For Al2Ga4As3P3 (Pm), we look for the strain along [100] under uniaxial stress at which the mean nearest-neighbour distance equals 2.3941 Å within 0.0005 Å. Each run uses PBEsol in VASP 6.6.1. The setting must come from the list 0, +1.2, +2.4 and +3.6 %, as these are the only values at which a run is possible.

We start the search at 0 %, which gives 2.3886 Å.

So far the value is too low. Given that stretching a crystal usually moves its atoms apart, the search turns to +2.4 %, where the calculation yields 2.3950 Å.

With the target enclosed by the runs at 0 % and +2.4 %, we choose +1.2 % in between. It yields 2.3927 Å.

Both +1.2 % and +2.4 %, two adjacent settings, miss the tolerance, although their results enclose the target 2.3941 Å. The best available choice is +2.4 %, with 2.3950 Å. Linear interpolation between the two results gives about +1.9 % as the point where the target lies.